### Search for a given maximum zone-centre phonon frequency without LO shift among crystals that contain scandium

Which of 11 crystals that contain scandium has a maximum zone-centre phonon frequency without LO shift of 308.56 cm⁻¹, within a tolerance of 30.00 cm⁻¹? To answer this, the maximum zone-centre phonon frequency without LO shift is computed for each candidate in turn with SevenNet-l3i5 in SevenNet 0.13.0.

The table below gives the mean atomic mass, known in advance, for every candidate.

| candidate | mean atomic mass (u) |
|---|---|
| ScZnAu6 (P4/mmm) | 162 |
| ScAlN2O8 (C2) | 19 |
| Sc2SiGeO7 (Cm) | 28 |
| Sc2AlGaN4 (Pm) | 30 |
| ScAl3O6 (R-3) | 22 |
| YScAl2O6 (P2_1/c) | 28 |
| Sc2NbCoO6 (C2/m) | 34 |
| CaSc2ZrO6 (R32) | 32 |
| Sc2GaInO6 (P-6m2) | 37 |
| LaYSc2O6 (Cm) | 41 |
| Li2ScInO4 (I-4m2) | 30 |

The choice of candidates rests on earlier findings for crystals that contain scandium, according to which their mean atomic masses and maximum zone-centre phonon frequencies without LO shift mostly vary in opposite directions.

For Sc2AlGaN4, the first candidate, the maximum zone-centre phonon frequency without LO shift is found to be 686.31 cm⁻¹. Because this value is above the target, the next calculation concerns LaYSc2O6, whose mean atomic mass is higher, at 41 u. It returns 635.52 cm⁻¹. The value lies above the target. The next candidate is therefore ScZnAu6, with a higher mean atomic mass of 162 u, and its calculation yields 181.69 cm⁻¹. The search ended without a match. The results obtained and the rule that guided the search indicate that the sought crystal would have a mean atomic mass between 41 u and 162 u, yet none of the remaining candidates falls within that range. The closest result was that of ScZnAu6, at 181.69 cm⁻¹.